Setting strain along [001] under uniaxial stress to obtain a target uniaxial stress for PdPtSi2 (Pmc2_1)

The aim was to find the strain along [001] under uniaxial stress at which the uniaxial stress of PdPtSi2 (Pmc2_1) reached 3.90 GPa, within 0.40 GPa. Calculations with r2SCAN in VASP 6.6.1 were used to answer this. The set of settings at which runs could be made was restricted to -2, -1, +1 and +2 %.

At -1 %, the first run gave -2.19 GPa.

Because more stretching needs more tensile stress, a result that was too low indicated which side to search next. The workflow ran +2 % and obtained 3.79 GPa.

With the result within the tolerance around the target of 3.90 GPa, the search was complete after two runs.